Among 12 crystals that contain magnesium, the one sought has a minimum direct gap of 2.85 eV, allowing 0.08 eV. Its minimum direct gap is obtained candidate by candidate with AM05 in SIESTA. The table lists the volume per atom for each candidate, known from earlier calculations.

| candidate | structure | volume per atom (Å³) |
|---|---|---|
| MgO | P6_3/mmc | 11.4 |
| MgZn3Te2Se2 | P3m1 | 27.2 |
| MgSnO2 | P4/nmm | 14.0 |
| MgZnO2 | P4/mmm | 9.6 |
| MgZnSeS | R3m | 22.9 |
| Mg3Te2Se | P-3m1 | 24.4 |
| Mg4Te2SeS | C2/m | 22.7 |
| Mg3CdO4 | P3m1 | 13.2 |
| MgTi2O5 | Cmc2_1 | 11.5 |
| Mg6Se5S | P3m1 | 26.3 |
| Mg3Zn4Se5S2 | R3m | 23.7 |
| CsMg4As2P | P4/mmm | 26.4 |

Among crystals that contain magnesium, a larger volume per atom has mostly gone with a smaller minimum direct gap in earlier results, and the search uses this to choose.

Starting with MgZn3Te2Se2 gives 0.83 eV. With the result too low, MgO is chosen for its smaller volume per atom of 11.4 Å³. It returns 3.20 eV. Joining the two latest results by a straight line points to a volume per atom of roughly 13.7 Å³. MgSnO2, with 14.0 Å³, is nearest among those left and yields 2.14 eV. On a straight line through the previous two results, the target falls at a volume per atom of about 12.3 Å³. Next is MgTi2O5 (11.5 Å³), giving 2.85 eV. That value meets the target of 2.85 eV, so this crystal is the one looked for.